Setting pressure to reach a chosen volume per atom in HfW2Mo3N6 (P-3m1)

The aim is to find the pressure at which HfW2Mo3N6 (P-3m1) attains a volume per atom of 10.051 Å³ (tolerance 0.010 Å³). Calculations with PBEsol in VASP are used to answer this. The runs were restricted to 0, 2, 4, 6 and 8 GPa, and no other settings can be evaluated.

At 8 GPa, the initial calculation yields 9.915 Å³. At this stage the result is too low. It is known that pressure lowers the volume per atom. The search therefore moves to 6 GPa, where the value is 9.965 Å³. From the last two runs, a linear estimate puts the target at approximately 2.6 GPa. The nearest setting that can be used is 2 GPa, which gives 10.070 Å³. As 2 GPa and 6 GPa bracket the target, the search continues at 4 GPa, which lies between them. The value there is 10.016 Å³. Although the target of 10.051 Å³ lies between the results for the neighbouring settings 2 GPa and 4 GPa, neither is within the tolerance. The closest result belongs to 2 GPa, namely 10.070 Å³. By linear interpolation, the target would be reached at approximately 2.7 GPa.